## Selecting from silicon-doped crystals by maximum gap near the Fermi level

Our task is to find, among 11 silicon-doped crystals, a crystal with a maximum gap near the Fermi level of 0.467 eV, within 0.040 eV. Each candidate is calculated in turn with r2SCAN+D3(BJ), using VASP.

The table below gives the distance to the site's neighbours of every candidate, taken from earlier calculations.

```
candidate,crystal structure,defect,mean distance to neighbours (Å)
GeS2,P4_2/nmc,"Si-doped, cell of 24 atoms",2.149
In2TeSe,P6_3mc,"Si-doped, cell of 32 atoms",2.429
Bi4As2Se3,P-3m1,"Si-doped, cell of 36 atoms",2.914
Al2PN,R3m,"Si-doped, cell of 28 atoms",2.368
BiBr3,C2/m,"Si-doped, cell of 32 atoms",2.574
Sb2S3,Pnma,"Si-doped, cell of 40 atoms",2.653
GaSe,P6_3/mmc,"Si-doped, cell of 32 atoms",2.377
SbSI,Pnma,"Si-doped, cell of 24 atoms",2.181
WSe2,P6_3/mmc,"Si-doped, cell of 24 atoms",2.485
Sb2TeSe2,R-3m,"Si-doped, cell of 35 atoms",2.826
Ga3InSe4,P3m1,"Si-doped, cell of 32 atoms",2.376
```

Among silicon-doped crystals, a larger distance to the site's neighbours has mostly gone together with a smaller maximum gap near the Fermi level in earlier results. We use this trend to decide which candidate to try next.

Our first choice is Si-doped SbSI, for which we obtain 1.182 eV.

Since the result is too high, Si-doped BiBr3 comes next. Its distance to the site's neighbours of 2.574 Å is larger. The calculation gives 1.474 eV.

Against the rule of thumb, the result for Si-doped BiBr3 moved away from the target, so the distance to the site's neighbours alone does not settle the matter. We proceed with the next step. As the last result is too high, we pick Si-doped Bi4As2Se3, whose distance to the site's neighbours of 2.914 Å is larger, and find 0.452 eV.

The result lies close enough to the target of 0.467 eV, and this crystal is therefore the one sought.